Finding the right strain along [1-100] under uniaxial stress for the band gap of MoS2 (R3m)

The aim was a band gap of 1.124 eV for MoS2 (R3m), within 0.006 eV, by adjusting the strain along [1-100] under uniaxial stress. All runs were rSCAN calculations in VASP 6.6.1. The crystal structures themselves come from an earlier relaxation with HSE06+D3. We can run at -2, -1, 0, +1 and +2 %, but not at anything in between or beyond those.

The first run, at 0 %, gave 1.089 eV. Since the result is below the target and one run says nothing about the direction, I ran a second calculation at -1 %, which came to 1.107 eV. A linear estimate from the last two points puts the target at roughly -1.9 %, so the next run was at -2 %, the closest available setting, giving 1.126 eV. That falls within the tolerance, so no further runs were needed.